Picking a crystal from the crystals of space group C2/m by its formation energy

I am searching 9 crystals of space group C2/m for a formation energy of -2.933 eV/atom, within 0.060 eV/atom, calculating one candidate at a time with revPBE in SIESTA 5.4.2. For each candidate I already have the mean atomic mass:

```
candidate   mean atomic mass (u)
FeNiO2                     36.63
ZnFeO2                     38.31
Zn5Te4Se                   91.63
Co2NiRuSi8                 41.86
Mn4CdO8                    35.40
ZnSiO3                     28.29
Sr2ZrHfN4                  62.62
TiO2                       26.62
ZnCd5O6                    60.29
```

Among crystals of space group C2/m, a higher mean atomic mass has mostly gone with a higher formation energy in earlier results, so I let that guide the choice.

I started with Co2NiRuSi8 and got -0.339 eV/atom. To bring the value down I chose TiO2, whose mean atomic mass of 26.62 u is lower. Its result is -2.969 eV/atom. That matches -2.933 eV/atom within tolerance, so I have my crystal.